This study addressed the thickness of a film with (110) faces required for an electron affinity of 1.203 eV in CsI (CsCl type), within 0.004 eV. The electron affinity was calculated with HSE06 using VASP. Structural relaxation had been performed beforehand with PBEsol. Only the settings 6.4, 9.6, 12.7 and 15.9 Å were available for the calculations.

The first run, at 6.4 Å, gave 1.273 eV. With the first result too high at an end of the available range, all remaining candidates lay on a single side. 12.7 Å was tried next and gave 1.205 eV. This value fell within the tolerance, so the search was concluded after two runs.